Our aim was to locate the share of P replaced by N at which Al2AsP (P3m1) has a volume per atom of 17.715 Å³, allowing a deviation of 0.300 Å³, and we did this through a series of PBE calculations in VASP 6.6.1. The calculations could only be carried out at 0, 33.3, 66.7 and 100 %, so the answer has to be read from these settings.

The search opened with a run at 100 %, which gave 16.324 Å³. Since the first result was too low and had come from a setting at the edge of the range, every remaining candidate lay on a single side of it. The search moved to 33.3 %, and this run gave 19.866 Å³. A straight line through the last two runs reaches the target at about 74 %. The nearest available setting is 66.7 %, and the run there gave 17.913 Å³. That is close enough to the target of 17.715 Å³, and no further runs were needed.

To close this part of the report, the table below sets out each run in the order in which it was made.

```
share replaced (%)  volume per atom (Å³)
100                               16.324
33.3                              19.866
66.7                              17.913
```